Question: at which share of O replaced by P does the lattice parameter c of SnO2 (rutile) reach 3.259 Å, within 0.004 Å? Answered by calculations with MACE-MPA-0 in MACE 0.3.16. The calculations can be done at 0, 3.12, 6.25 and 12.5 % and at no other settings.

Run 1, at 0 %, gives 3.227 Å.

The starting setting was the end of the available range, and its value was too low. The search can move in one direction only. Next: 6.25 %, giving 3.287 Å.

The last two runs, joined by a straight line, put the target near 3.3 %. At 3.12 %, the nearest setting, the result is 3.257 Å.

The target was 3.259 Å, and this result is within tolerance. Done.

All runs described above are listed below in the order they were made.

| share replaced (%) | c (Å) |
|---|---|
| 0 | 3.227 |
| 6.25 | 3.287 |
| 3.12 | 3.257 |